### Searching among crystals of four elements for a chosen band gap

Among 9 crystals of four elements, we look for one with a band gap of 1.786 eV, within 0.100 eV. The band gap is calculated for one candidate at a time with mBJ in VASP. These calculations start from structures that had already been relaxed, using PBE rather than the method applied here.

We already know the mean atomic mass of all candidates. The table lists it.

```
candidate          mean atomic mass (u)
LaCuSeO (P4/nmm)                   74.4
Zn2SiSnO6 (R3)                     37.4
SrTi2PbO6 (Pmm2)                   48.7
SiSn2CO8 (C2)                      33.8
CdHgSeS (Pmm2)                    106.0
Mg2TiGeO6 (R3)                     26.5
BaPbS2O8 (Pmc2_1)                  44.7
AlIn2BN4 (I-42m)                   40.4
Cd4TeSeS2 (Pm)                     90.0
```

In earlier results for crystals of four elements, the mean atomic mass and the band gap have mostly moved in opposite directions, so that a higher mean atomic mass meant a smaller band gap. The search follows this trend.

First in line is SrTi2PbO6, with a result of 3.197 eV.

The result is above the target. Turning to a crystal with a higher mean atomic mass, we pick LaCuSeO (74.4 u) and get 1.815 eV.

This result is within the tolerance, and so this crystal is the answer to the search.